Tuning the mean nearest-neighbour distance of Ca2SiO4 (I4/mmm) through the pressure

For Ca2SiO4 (I4/mmm), the mean nearest-neighbour distance is to be brought to 1.896 Å, within 0.003 Å, by varying the pressure. Calculations with r2SCAN in VASP supply the values. The accessible settings are limited to 0, 4, 8 and 16 GPa.

Starting at 0 GPa, the calculation returns 1.945 Å. It is established that pressure usually brings the atoms closer together. With the value so far too high, the search continues at 8 GPa. The result is 1.918 Å. A linear estimate from the last two results puts the target near 14.5 GPa. The closest setting available, 16 GPa, gives 1.895 Å. This meets the tolerance. The search is complete.